For In2SbAs (P-4m2), we searched for the pressure at which the mean nearest-neighbour distance equals 2.6918 Å to within 0.0070 Å, using PBE as implemented in VASP. Runs could be performed only at 0, 2, 4 and 6 GPa.

The first run, at 0 GPa, gives 2.7493 Å.

Our value is too high. We know that pressure usually brings the atoms closer together, so the next setting to try is 2 GPa, and it yields 2.7094 Å.

The last step went in the right direction but not far enough, so the next run goes further, to 4 GPa. It gives 2.6764 Å.

No available setting meets the tolerance. The results for 2 GPa and 4 GPa, which are neighbours, bracket the target of 2.6918 Å, and of the two, 4 GPa comes closest with 2.6764 Å. Linear interpolation puts the target at about 3.1 GPa.